Setting the density of Si3Ge (R3m) by variation of pressure

Calculations with PET-OMAD-S, performed in UPET, were used to establish at which pressure the density of Si3Ge (R3m) came to 3.240 g/cm³ within a tolerance of 0.007 g/cm³. No settings other than 0, 1, 2, 3 and 4 GPa could be used for the runs.

At 4 GPa, the initial calculation yielded 3.304 g/cm³. The current value was too high, and because pressure raises the density, the search turned to the side this implied. At 3 GPa the result was 3.270 g/cm³. Drawing a straight line through the two most recent results gave an estimate of about 2.1 GPa. At 2 GPa, the nearest setting available, the value was 3.236 g/cm³. This met the target of 3.240 g/cm³ within the tolerance, and no further runs were made.